Task: among 12 crystals of space group C2/m that contain oxygen, identify one whose band gap is 4.94 eV to within 0.20 eV. The band gap is obtained with r2SCAN+rVV10 calculations in VASP, one crystal at a time. Before these calculations, the structures were relaxed with PBEsol.

The mean atomic mass, already known for each candidate, is listed below.

```
candidate   mean atomic mass (u)
InAg7O4                       78
Li2AlGaO4                     22
Mg5ZnO6                       24
La2Ta2O9                      60
HfTi3O8                       38
La2V2O9                       40
AlInO3                        38
HgGeO3                        64
MgHfO3                        50
Al2Ga2GeO8                    30
Ba2LaNbO6                     60
La2Nb2O9                      47
```

For crystals of space group C2/m that contain oxygen, earlier results show the band gap is mostly smaller where the mean atomic mass is higher. That points the way.

First, Ba2LaNbO6: 3.57 eV. The result is too low, so a crystal with a lower mean atomic mass comes next: MgHfO3, with a mean atomic mass of 50 u. It gives 4.89 eV. That matches the target within the tolerance, and the search is complete after two runs.